Calculations with LAK in VASP 6.6.1 search 15 films that contain indium for an ionisation energy of 3.905 eV, within 0.080 eV. One candidate is calculated at a time. Before the calculations, all structures were relaxed with PBEsol.

The band gap of every candidate is known from earlier calculations. It is listed in the following table.

| candidate | crystal structure | film | band gap (eV) |
|---|---|---|---|
| LiInTe2(11-20) | P3m1 | 9.0 Å | 1.7 |
| In2SbAs(110) | – | 9 Å, Sb at the surface | 1.0 |
| In3Sb2As(100) | I-4m2 | 9.1 Å | 1.0 |
| GaInS2(100) | Pmn2_1 | 7.6 Å | 1.7 |
| InAgO2(11-20) | R-3m | 9.9 Å | 0.9 |
| YInN2(001) | I4_1/amd | 7.0 Å | 0.2 |
| In2TeS(100) | Pmn2_1 | 8.4 Å | 1.2 |
| InAs(110) | zinc blende | 17.2 Å | 1.0 |
| Ga3In2As3P2(010) | Imm2 | 6.1 Å | 0.2 |
| InN(110) | – | 11 Å, In at the surface | 0.7 |
| AlIn2Sb3(100) | I-4m2 | 9.1 Å | 1.0 |
| InAgGe2O6(11-20) | R-3 | 10.4 Å | 1.7 |
| ScAlInN3(010) | Imm2 | 8.9 Å | 2.1 |
| ScInN2(001) | I4_1/amd | 6.8 Å | 0.6 |
| AlIn4P5(11-20) | R3m | 8.2 Å | 1.9 |

For films that contain indium, earlier results link a larger band gap with a higher ionisation energy in most cases. The choice of the next candidate followed this rule.

In2SbAs(110) is calculated first. Its ionisation energy comes out as 4.606 eV.

This lies above the target. A smaller band gap is needed. ScInN2(001) has 0.6 eV and gives 3.928 eV.

The crystal meets the condition. The search took two runs.